Screening crystals that contain lead for maximum zone-centre phonon frequency without LO shift

This section identifies which of 8 crystals that contain lead has a maximum zone-centre phonon frequency without LO shift of 102.95 cm⁻¹, within 5.00 cm⁻¹. The maximum zone-centre phonon frequency without LO shift is calculated for one candidate at a time with optB88-vdW in CP2K.

The mean atomic mass of each candidate is already known and is listed below.

```
candidate   structure  mean atomic mass (u)
InPbAsI2        P-6m2                 130.1
PbBiAsI2        P-6m2                 149.0
ScPbAsI2        P-6m2                 116.2
ZnCu2PbS4       I-42m                  66.0
Sn4PbS5        I4/mmm                  84.2
Ba3PbS4         Pm-3m                  93.4
HgPbTe2          R-3m                 165.7
Ge3PbSe2S2       Imm2                  80.9
```

In earlier work on crystals that contain lead, crystals with a higher mean atomic mass were mostly found to have a lower maximum zone-centre phonon frequency without LO shift. The search uses this tendency to select candidates.

ScPbAsI2 is taken first and gives 289.25 cm⁻¹. As the result exceeds the target, the next candidate has a higher mean atomic mass. This is HgPbTe2, at 165.7 u, which gives 99.60 cm⁻¹. This crystal thus meets the target of 102.95 cm⁻¹ within the tolerance and ends the search after two runs.